# Search over biaxial strain in the (0001) plane for a target volume per atom in Sc2CO (R-3m)

This search looks for the biaxial strain in the (0001) plane at which Sc2CO (R-3m) has a volume per atom of 11.58 Å³, within 0.02 Å³. Each run uses PBEsol in VASP 6.6.1. Runs are available only at -0.8, 0, +0.8 and +1.6 %.

The search starts at 0 %. The result is 11.72 Å³.

So far the result is too high. Because stretching a crystal usually gives it more volume, the search moved to -0.8 %. That run gave 11.58 Å³. This is within the tolerance of the target, so the search stops.